Problem: determine the thickness of a film with (100) faces that gives TiVGe2 (Imm2) a mean nearest-neighbour distance of 2.5117 Å ± 0.0020 Å. Method: PBEsol, as run in the unnamed code. Runs can be carried out at 4.8, 6.4, 8 and 9.5 Å, and at no other setting.

At 9.5 Å, the starting point, the result is 2.5306 Å.

An extreme setting was used first, and the value it produced is above the target. Because no setting lies further out, the search proceeds inward to 6.4 Å, which gives 2.5107 Å. The target is reached within the tolerance after two runs, and the search ends here.